Search over 14 crystals that contain indium for a band gap of 0.419 eV within 0.040 eV. Method: PBE in CP2K, one candidate per run. All structures had been relaxed with LDA first. Candidates with their known mean atomic mass:

| candidate | structure | mean atomic mass (u) |
|---|---|---|
| GaInPt4 | P-6m2 | 160.8 |
| AlGa4In3Sb8 | R3m | 101.5 |
| In2PN | R3m | 68.7 |
| GaIn2AsP2 | Imm2 | 72.7 |
| NbInPb2O6 | P4/mmm | 71.8 |
| GaInSe3 | Cm | 84.3 |
| MgIn2SiO6 | I4/m | 37.8 |
| GaInPd4 | P-6m2 | 101.7 |
| GaInSbAs | R3m | 95.3 |
| Sc3GaInN5 | R3m | 38.9 |
| GaInO3 | P6_3/mmc | 46.5 |
| In2Cd3GeO8 | Cm | 54.8 |
| Ga2InAs3 | Imm2 | 79.8 |
| Sc3InN4 | Cmmm | 38.2 |

In earlier results for crystals that contain indium, mean atomic masses and band gaps mostly move in opposite directions, a higher mean atomic mass going with a smaller band gap. This guides the choice. First: Sc3InN4, giving 0.731 eV. The result is too high. In2PN, with the higher mean atomic mass of 68.7 u, follows and gives 0.000 eV. A linear estimate places the target near a mean atomic mass of 51.2 u. Of the remaining candidates, In2Cd3GeO8 (54.8 u) is closest and yields 0.384 eV. This matches 0.419 eV within the tolerance, so this crystal is the one looked for.